# A wanted elastic constant C12 and where to find it among crystals of the CsCl type

Using MACE-MPA-0 in MACE, we calculate the elastic constant C12 of 11 crystals of the CsCl type one at a time until we find one that reaches 229 GPa within 8 GPa.

Before starting, we list the mean nearest-neighbour distance of each candidate, which is known from earlier calculations.

```
candidate  mean nearest-neighbour distance (Å)
CoSi                                     2.382
LuMg                                     3.233
MnAu                                     2.786
CuAg                                     2.699
YCu                                      3.027
MgSc                                     3.112
AlIr                                     2.607
HfCo                                     2.726
AlRu                                     2.606
InAu                                     3.019
HfOs                                     2.818
```

Within crystals of the CsCl type, earlier results show that a lower elastic constant C12 is mostly found together with a larger mean nearest-neighbour distance, and we let this guide the choice.

1. Beginning with YCu, we find an elastic constant C12 of 52 GPa.
2. To raise the result, a candidate with a smaller mean nearest-neighbour distance is selected: AlRu (2.606 Å), giving 108 GPa.
3. Since the value is too low, the search turns to a smaller mean nearest-neighbour distance, choosing CoSi (2.382 Å). It gives 246 GPa.

At this point the search can go no further. The rule we have followed, together with what the calculations have shown, puts the mean nearest-neighbour distance of the wanted crystal somewhere between 2.382 Å and 2.606 Å, yet none of the remaining candidates lies there. Of everything computed in the three runs, the value for CoSi came closest, at 246 GPa.